### Matching a wanted density of states near the Fermi level within films with (100) faces

Among 14 films with (100) faces, one with a density of states near the Fermi level of 1.120 states/eV per atom, within 0.050 states/eV per atom, is sought. Calculations use PBEsol in Quantum ESPRESSO, for one candidate at a time.

Earlier calculations give the mean nearest-neighbour distance of each candidate. The table lists these values.

```
candidate         crystal structure                     film  mean nearest-neighbour distance (Å)
NbVO4(100)                  P-42_1m                    4.7 Å                                1.853
Ca2SiGeB2P2(100)                  –   8 Å, Si at the surface                                2.176
Ti2Mo2CN(100)                 I-4m2                    8.4 Å                                2.010
Sc2AlIn3N6(100)                   –  10 Å, Al at the surface                                2.112
VRuO4(100)                     Cmmm                    9.8 Å                                1.878
InHg2(100)                   I4/mmm                    7.3 Å                                3.035
Hf5TiC6(100)                   C2/m                    9.7 Å                                2.190
Fe2CoNi(100)                  I-4m2                    5.2 Å                                2.418
CoPdGe2(100)                   P2_1                    9.5 Å                                2.378
NiCu(100)                      C2/m                    8.1 Å                                2.431
Rh2Ir3W5(100)                     –  11 Å, Rh at the surface                                2.651
TiW(100)                       Cmmm                    6.3 Å                                2.618
Ti2CN(100)                     Pmmn                    6.0 Å                                1.987
Co2PtIr(100)                  I-4m2                    3.7 Å                                2.440
```

Among films with (100) faces, earlier results link a larger mean nearest-neighbour distance to a higher density of states near the Fermi level in most cases. This guides the search. Ti2CN(100) is calculated first. It gives 0.572 states/eV per atom. This is too low. So a crystal with a larger mean nearest-neighbour distance is next: Fe2CoNi(100), with a mean nearest-neighbour distance of 2.418 Å. It gives 1.088 states/eV per atom. This is the crystal that was sought.